Using PBEsol in the unnamed code, the pressure was adjusted from run to run to bring the c-axis phonon-limited resistivity at 300 K of Ta2C (CdI2 type) to 12.1 μΩ cm, within 0.1 μΩ cm. The available settings are limited to 0, 3, 6 and 9 GPa.

The first run, at 3 GPa, gives 12.5 μΩ cm. The value is above the target. With only one point the direction is unclear, so 9 GPa is tried next, giving 11.7 μΩ cm. On a straight-line estimate the target falls at about 6.0 GPa, so the next run is at the nearest setting, 6 GPa. It gives 12.1 μΩ cm. The value is accepted, being within the tolerance, and the search ends.